### Finding the biaxial strain in the (001) plane at which VMnBe (Ama2) reaches a target density

To answer at which biaxial strain in the (001) plane the density of VMnBe (Ama2) reaches 6.052 g/cm³ within 0.008 g/cm³, runs with PBEsol in VASP are carried out. Within this work, runs are possible at 0, +0.5, +1 and +1.5 % and at no other settings.

Starting at 0 %, the calculation gives 6.106 g/cm³.
It is known that stretching a crystal usually lowers its density. With the present value too high, the next run therefore uses +1 %, which yields 6.029 g/cm³.
Drawing a straight line through the last two results puts the target at about +0.70 %, so the next run is at +0.5 %, the nearest setting available. It gives 6.068 g/cm³.
The search ends without a match. Between +0.5 % and +1 %, which are neighbours among the available settings, the result passes the target of 6.052 g/cm³, yet both values stay outside the tolerance. Of the two, +0.5 % comes closest, at 6.068 g/cm³, and linear interpolation places the target near +0.71 %.